**Screening crystals that contain zirconium by formation energy**

Among 10 crystals that contain zirconium, one with a formation energy of -1.288 eV/atom is sought. The tolerance is 0.100 eV/atom. Candidates are calculated one after the other with r2SCAN in VASP.

For each candidate, the mean nearest-neighbour distance is known from previous calculations. The table collects these values.

```
candidate	mean nearest-neighbour distance (Å)
Zr2TiNbSi8 (Pmm2)	2.538
ZrHf3Ga2 (Fmm2)	2.785
ZrSiSn2O6 (Amm2)	1.870
KLaZr2O6 (Pmm2)	2.191
Zr3NbMo2N6 (Cm)	2.200
ZrHf3N4 (C2/m)	2.247
ZrHf2V2O10 (R3m)	2.087
Zr2HfTiN2 (Amm2)	2.183
Zr2HfMoC2N2 (Pm)	2.245
ZrTi7S8 (P-6m2)	2.486
```

Among crystals that contain zirconium, a larger mean nearest-neighbour distance mostly goes with a higher formation energy. Earlier results show this. The choice of candidate follows from it.

The search starts with Zr2HfTiN2. The result is -1.403 eV/atom. This lies below the target. The search moves to a larger mean nearest-neighbour distance. The candidate is Zr3NbMo2N6 (2.200 Å), and it gives -1.227 eV/atom. This crystal is the one sought. The search ends.